Dependence of the lattice parameter a of GeSb2Te4 (I-4m2) on pressure

Calculations with PBEsol in VASP are used to find the pressure that gives GeSb2Te4 (I-4m2) a lattice parameter a of 5.962 Å, with a tolerance of 0.004 Å. Runs are available at 0, 0.5, 1, 1.5 and 2 GPa and at no intermediate or further settings.

The first run, at 0 GPa, gives 6.017 Å. The result so far is too high. Since pressure usually shortens the lattice parameters, the next run used 0.5 GPa, which gave 5.998 Å.

A straight line through the last two runs reaches the target at about 1.45 GPa. The nearest available setting is 1.5 GPa, which gives 5.964 Å. This is sufficiently close to the target of 5.962 Å, so the search ends after three runs.